The aim is to find the biaxial strain in the (100) plane at which the band gap of TaAlO4 (Cmmm) reaches 1.87 eV, to within 0.01 eV. The band gap is calculated with LDA in Quantum ESPRESSO 7.5. Calculations are available only at the following settings: -1, 0, +1 and +2 %.

The first setting tried is 0 %, and the value there is 1.81 eV. The value is too low. As a single run gives no direction, a second is made at -1 %, giving 1.75 eV. A linear estimate based on the last two runs gives about +1.0 %. Taking the nearest available setting, +1 %, the result is 1.87 eV. That is close enough to 1.87 eV, and no further runs are made. In total three runs were needed.